# Identifying a crystal with a prescribed minimum optical phonon frequency among crystals of space group R3m

To find a crystal among 12 crystals of space group R3m whose minimum optical phonon frequency equals 39.64 cm⁻¹ within 4.00 cm⁻¹, we calculated the minimum optical phonon frequency candidate by candidate using HSE06 in the unnamed plane-wave code.

Earlier calculations provide the volume per atom for each candidate, and these values are collected in the following table.

\begin{tabular}{lr}
\hline
candidate & volume per atom (Å³) \\
\hline
CuGePS & 18.92 \\
GeTe & 27.58 \\
GaMo2C & 13.00 \\
SiC & 10.28 \\
Ti7TaC4 & 13.26 \\
BaZn2Ni & 23.17 \\
ScZnAsSe & 25.98 \\
ZnTlAsSe & 27.03 \\
TaMoCN & 10.65 \\
BaNiIr2 & 22.28 \\
CdSnPb2Se4 & 27.18 \\
CdSnAsP & 27.20 \\
\hline
\end{tabular}

For crystals of space group R3m, a larger volume per atom has mostly been found alongside a lower minimum optical phonon frequency in earlier results, which informed the order in which candidates were examined. The search started with CdSnPb2Se4, whose minimum optical phonon frequency comes out as 29.77 cm⁻¹. This is below the target, so we turned to a crystal with a smaller volume per atom, namely ScZnAsSe (25.98 Å³), which gives 44.92 cm⁻¹. A straight line through the last two results puts the target at a volume per atom of about 26.40 Å³. Of the candidates left, ZnTlAsSe comes nearest, with 27.03 Å³. It gives 41.35 cm⁻¹. This crystal is therefore the one sought, and the search ended after three runs.